We look among 11 crystals that contain gallium for one with a band gap of 2.4 eV, within 0.1 eV. The candidates are calculated one after the other with PBEsol, using GPAW. The geometries were not relaxed with the method used here but beforehand with PBE.

The table below gives the mean atomic mass of each candidate, which is known in advance.

```
candidate      structure  mean atomic mass (u)
Al2Ga3In3P8           C2                  53.5
GaSb         zinc blende                  95.7
ScGa2BAs4             Pm                  61.9
Al2GaIn3N6            Cm                  46.0
AlGaPN              Pmm2                  35.4
Al2GaInP2N2           Pm                  41.1
LiMg6GaO8         P4/mmm                  21.9
Ga4Sb2AsP             P1                  78.5
Sc2GaInO6          P-3m1                  37.0
Al2GaN3            P-3m1                  27.6
GaPt               P2_13                 132.4
```

Earlier results for crystals that contain gallium show that those with a higher mean atomic mass mostly have a smaller band gap. This guides the choice of the next candidate. The search begins with Al2GaN3, for which the calculation gives 2.1 eV. The result is below the target. We therefore move to a lower mean atomic mass and take LiMg6GaO8 (21.9 u), which gives 2.4 eV. This crystal meets the requirement, and the search is complete.